Problem: at which pressure does the lattice parameter a of AgAuPd2 (C2/m) reach 9.11 Å, within 0.01 Å? We answer this with calculations using vdW-DF-cx in SIESTA. The calculations are limited to the settings 0, 5, 10 and 15 GPa.

Start with a run at 0 GPa. This gives 9.32 Å.
We have a value that is too high. It is known that pressure usually shortens the lattice parameters. That points the search toward 10 GPa. With 10 GPa we obtain 9.15 Å.
We are closer, but still short of the target. We push on to 15 GPa and get 9.09 Å.
Look at the neighbouring settings 10 GPa and 15 GPa. Their results bracket 9.11 Å. Both miss the tolerance. The best available choice is 15 GPa, at 9.09 Å. Interpolating linearly gives an estimate of about 13.3 GPa.